### Biaxial strain in the (0001) plane needed for a given minimum direct gap in ScAlInN3 (P3m1)

This search varies the biaxial strain in the (0001) plane for ScAlInN3 (P3m1). The target is a minimum direct gap of 2.259 eV, give or take 0.009 eV. The calculations use PBEsol in GPAW 26.7.0. Runs are possible only at -1, -0.5, 0, +0.5 and +1 %.

A run at +0.5 % comes first. It gives 2.212 eV. This lies below the target. A second run at −0.5 % should show which way to go. It yields 2.124 eV. A straight line through the last two runs reaches the target at about +1.03 %. The nearest available setting is +1 %. It gives 2.253 eV. This is within the tolerance of the target, 2.259 eV. The search ends here, after three runs.